The biaxial strain in the (001) plane at which Si7C (C2/m) has the wanted mean nearest-neighbour distance

Goal: find the biaxial strain in the (001) plane at which Si7C (C2/m) has a mean nearest-neighbour distance of 2.134 Å (±0.001 Å). All runs used Tersoff in LAMMPS 22 Jul 2025. Runs are only available at 0, +0.75, +1.5 and +2.25 %.

First run at +0.75 %, result 2.127 Å.

The value is too low, and since stretching a crystal usually moves its atoms apart, the next run uses +1.5 %. It gives 2.134 Å.

That is within the tolerance, so the search stops here.